## Biaxial strain in the (001) plane needed for a chosen mean nearest-neighbour distance in HfO2 (Pnma)

This search uses PBEsol in the unnamed plane-wave code to find out at which biaxial strain in the (001) plane the mean nearest-neighbour distance of HfO2 (Pnma) comes to 2.1413 Å, within 0.0008 Å. For this, the options are -2.4, -1.2, 0, +1.2 and +2.4 %, with nothing outside that list.

At 0 %, the first result is 2.1354 Å. The result falls short of the target. To see which way to go, a second run at -1.2 % follows, giving 2.1388 Å. A linear estimate from the last two runs points to about -2.1 %. The closest setting we can use is -2.4 %, and it gives 2.1427 Å. The search ends without a match. The target of 2.1413 Å falls between the results for the neighbouring settings -2.4 % and -1.2 %, and both miss the tolerance. -2.4 % comes closest with 2.1427 Å. Interpolating linearly puts the target at roughly -2.0 %.

Below is a summary of all runs, in the same order in which they were carried out.

| strain (%) | mean nearest-neighbour distance (Å) |
|---|---|
| 0 | 2.1354 |
| -1.2 | 2.1388 |
| -2.4 | 2.1427 |